Using GPAW 26.7.0 with WC, we calculate the minimum direct gap of 14 crystals that contain aluminium, one at a time, until one reaches 3.6 eV within 0.1 eV.

For each candidate, the volume per atom is already known from earlier calculations:

```
candidate           volume per atom (Å³)
Al4Sb2AsP (I-4)                   25.091
AlGa4As5 (I-4)                    23.006
AlInHgTe2S2 (C2)                  28.476
AlInAsP (Pmm2)                    23.977
Al2Ga3InN6 (P-4m2)                11.913
CaAlInTe2S2 (C2)                  29.881
AlAgS2 (P3m1)                     17.959
AlGa3AsP3 (Cm)                    21.139
Al2SbAs (P-4m2)                   25.896
Al5InN6 (P2/m)                     9.089
GaAlSb2 (P-4m2)                   28.812
AlInS3 (R3c)                      19.284
AlGaB2As4 (P-42m)                 18.009
GaAlN2 (P-4m2)                    11.173
```

In earlier results for crystals that contain aluminium, candidates with a larger volume per atom were mostly those with a smaller minimum direct gap. This informs which one we try next.

Starting with AlAgS2, we obtain a minimum direct gap of 1.8 eV.

The result is below the target. Next is Al5InN6, with a smaller volume per atom of 9.089 Å³, giving 3.5 eV.

This crystal fits the search, and no further candidates need to be checked.